The search is among 9 crystals of space group Imm2. The target is a mean nearest-neighbour distance of 2.01 Å, within 0.01 Å. Calculations are made singly, with LDA in VASP 6.6.1. The mean atomic mass is already known for each candidate. It is listed below.

| candidate | mean atomic mass (u) |
|---|---|
| SrCaRu2O6 | 42.58 |
| In3As2P | 87.55 |
| BaSrCuO3 | 56.08 |
| ZrHf3N4 | 85.34 |
| SrCuPbO3 | 67.73 |
| Sc3AlInN5 | 34.67 |
| Li2CuO2 | 21.88 |
| Al3PN2 | 23.32 |
| HfTiV2O8 | 38.02 |

For crystals of space group Imm2, earlier results indicate that mean atomic mass and mean nearest-neighbour distance mostly rise together. The candidates are chosen with this in mind. The first candidate is Sc3AlInN5. Its mean nearest-neighbour distance comes out as 2.15 Å. The value is too high. The next candidate, Li2CuO2, has a lower mean atomic mass (21.88 u). For it, 1.91 Å is obtained. From a straight line through the last two results, about 27.21 u is expected for the mean atomic mass. Al3PN2 is nearest among those left, with 23.32 u. It gives 1.96 Å. Among the untried candidates, none has a mean atomic mass between 23.32 u and 34.67 u. This interval is where the wanted crystal is expected, given the results so far and the search rule. The search is therefore ended without a hit. The closest value was 1.96 Å, for Al3PN2.